Lattice parameter a of GaNi2Ru (Heusler) as a function of pressure, and where it meets the target

Using PBE in VASP 6.6.1, I looked for the pressure that brings the lattice parameter a of GaNi2Ru (Heusler) to 5.751 Å, to within 0.005 Å. Keep in mind that we can run it at 0, 4, 8 and 12 GPa, and at no other setting.

Starting at 0 GPa, the result was 5.858 Å.

The value so far is too high. Since pressure usually shortens the lattice parameters, the next setting belongs on the side that corrects this, so I tried 4 GPa, which gives 5.818 Å.

A linear estimate from the last two runs gives about 10.7 GPa. The next run was therefore at 12 GPa, the nearest available setting, with a result of 5.752 Å.

That meets the target within the tolerance, so there was no need to go further. In all, the search used three runs.